The band gap of WSnO5 (Pmn2_1) depends on the pressure. Target: 0.649 eV, tolerance 0.007 eV. Each run is a PBEsol calculation in VASP 6.6.1. Runs are possible at 0, 3, 6 and 9 GPa only.

At 0 GPa, the first calculation gives 0.747 eV.

Run one was made at an extreme setting and came out too high. That leaves settings on one side only. 3 GPa is next, with a result of 0.684 eV.

The last two points, joined by a straight line, hit the target near 4.7 GPa. Next run: 6 GPa. Result: 0.648 eV.

The run at 6 GPa gives 0.648 eV. This is within tolerance. Done in three runs.